## Searching crystals that contain titanium for a given formation energy

The aim is a crystal with a formation energy of −0.083 eV/atom, within 0.020 eV/atom, chosen from 10 crystals that contain titanium. Candidates are calculated one by one with r2SCAN+SOC in the unnamed plane-wave code.

I already know the mean atomic mass of all candidates. Here it is:

```
candidate,structure,mean atomic mass (u)
Ti2C,Fd-3m,35.91
TiTa3C4,Pmmm,79.85
TiAl2Ru,F-43m,50.73
Zr4Ti4Ag3Hg,I4mm,90.05
TiNb2Ru3,P4/mmm,89.48
Ti3Al2RuN2,P3m1,40.83
Ti2AlC,R-3m,33.68
ZrTi3N4,I4/mmm,36.36
Ti2NbGe6,C222,69.38
TiNbC,P3m1,50.93
```

Among crystals that contain titanium, a higher mean atomic mass has mostly gone with a higher formation energy in earlier results, so I let that steer the search. For Ti3Al2RuN2, the first candidate, I find −0.924 eV/atom. The value falls short, so I look for a higher mean atomic mass and pick TiTa3C4, at 79.85 u. Its result is −0.859 eV/atom. Too low, then. I move to Zr4Ti4Ag3Hg, whose mean atomic mass is higher at 90.05 u, and get −0.093 eV/atom. This is close enough to the target of −0.083 eV/atom, so I stop here with this crystal after three runs.